The task is to pick out, from 12 crystals of two elements, a crystal whose Fermi velocity is 5.135 ×10⁵ m/s within 0.200 ×10⁵ m/s. Candidates are run one after another with rSCAN in GPAW. Structures were relaxed beforehand with PBE+D3(BJ).

Before starting, the mean atomic mass of each crystal is available, as follows.

```
candidate  structure  mean atomic mass (u)
TiSe2      CdI2 type                    69
NbS2       CdI2 type                    52
ZrTe2      CdI2 type                   115
PtSn2         I4/mmm                   144
VS2        CdI2 type                    38
NbSe2            R3m                    84
PtSb2         I4/mmm                   146
PtPb2         I4/mmm                   203
PtAs2         I4/mmm                   115
PtBi2         I4/mmm                   204
PtSe2      CdI2 type                   118
HfTe2      CdI2 type                   145
```

Earlier results for crystals of two elements show that those with a higher mean atomic mass mostly have a higher Fermi velocity. Used this to choose the next candidate. Run 1: PtPb2, with a Fermi velocity of 7.839 ×10⁵ m/s. Since the last result is too high, tried PtSn2 (a lower mean atomic mass, 144 u) and got 9.027 ×10⁵ m/s. This went the wrong way. PtSn2 does not follow the rule, so there is more to it than the mean atomic mass. Search continues. Result above target. Next candidate NbS2, whose mean atomic mass of 52 u is lower. It gives 5.009 ×10⁵ m/s. Match found: this is the crystal that was looked for. Search closed.